The question was which of 11 crystals that contain gallium had a maximum zone-centre phonon frequency without LO shift of 302.1 cm⁻¹, within 20.0 cm⁻¹. We calculated the maximum zone-centre phonon frequency without LO shift one candidate at a time, with rev-vdW-DF2 in CP2K. This was the mean atomic mass we already knew for each candidate:

\begin{tabular}{lrr}
\hline
candidate & structure & mean atomic mass (u) \\
\hline
GaInSbAs & Pmm2 & 95.3 \\
YGa2N3 & Immm & 45.1 \\
ScGaN2 & R-3m & 35.7 \\
Ga2InAsP2 & P3m1 & 65.2 \\
Ga2InSb3 & Imm2 & 103.3 \\
Ga3AlAs4 & I-42m & 67.0 \\
LaGa2 & P6/mmm & 92.8 \\
Ga2Te2Se & R-3m & 94.7 \\
GaIr3 & Cu3Au type & 161.6 \\
GaAs & zinc blende & 72.3 \\
Al2Ga2SbAs3 & P-4m2 & 67.5 \\
\hline
\end{tabular}

The choice was guided by earlier results for crystals that contain gallium, where those with a higher mean atomic mass mostly had a lower maximum zone-centre phonon frequency without LO shift.

We picked Ga2Te2Se to start with, and it came out at 194.2 cm⁻¹. With the result below the target, we chose GaAs, which had a lower mean atomic mass at 72.3 u, and got 241.3 cm⁻¹. Going by a straight line through the two latest results, we wanted a mean atomic mass near 43.4 u. That pointed to YGa2N3, with 45.1 u, which gave 580.5 cm⁻¹. We drew a straight line through the last two points, which hit the target at a mean atomic mass of about 67.4 u. The closest remaining candidate was Al2Ga2SbAs3 (67.5 u), and it came out at 361.0 cm⁻¹. So this is where the search ended. From the results so far and the rule we followed, the crystal we wanted should have had a mean atomic mass between 67.5 u and 72.3 u, but none of the untried candidates fell in that range. The closest we got was Al2Ga2SbAs3, at 361.0 cm⁻¹, and that was after four runs.